At which biaxial strain in the (0001) plane does HgPbO3 (R32) attain a density of 10.11 g/cm³, within 0.02 g/cm³? The question was addressed by a series of PBEsol calculations in CP2K 2026.2. Calculations are available only at -2, -1, 0, +1 and +2 %.

Starting at 0 % gave 10.19 g/cm³.

It is known that stretching a crystal usually lowers its density. Because the current value is too high, +1 % was chosen next, and it yielded 10.12 g/cm³. The required value of 10.11 g/cm³ is reproduced within the tolerance. No further settings were tried.